The question is which of 10 crystals that contain lanthanum reaches an effective hole mass of 0.35 mₑ, within 0.06 mₑ. Each candidate is calculated in turn, with PBEsol in VASP. For each candidate, earlier calculations provide the minimum direct gap. These values are listed below.

\begin{tabular}{lrr}
\hline
candidate & structure & minimum direct gap (eV) \\
\hline
La2MgTiO6 & P4/mmm & 1.817 \\
LaTlS2 & R-3m & 2.371 \\
LaLuTaNbO8 & P2 & 3.688 \\
LaGaO3 & R-3c & 3.829 \\
LaLuAl2O6 & Fm-3m & 3.185 \\
LaLuO3 & C2/m & 3.901 \\
LaTaSiGeO8 & I-4m2 & 3.201 \\
LaLu3O6 & P3m1 & 4.020 \\
LaScO3 & R-3c & 4.024 \\
Ba2LaAg5Te6 & C2/m & 1.059 \\
\hline
\end{tabular}

Earlier results for crystals that contain lanthanum show a trend. Those with a larger minimum direct gap mostly have a larger effective hole mass. This guides the choice of candidates.

1. Start with LaLuO3. The run gives 2.13 mₑ.
2. The result is too high. Next is a crystal with a smaller minimum direct gap: Ba2LaAg5Te6, with 1.059 eV. It gives 0.33 mₑ.

This crystal is the one sought. The search ends.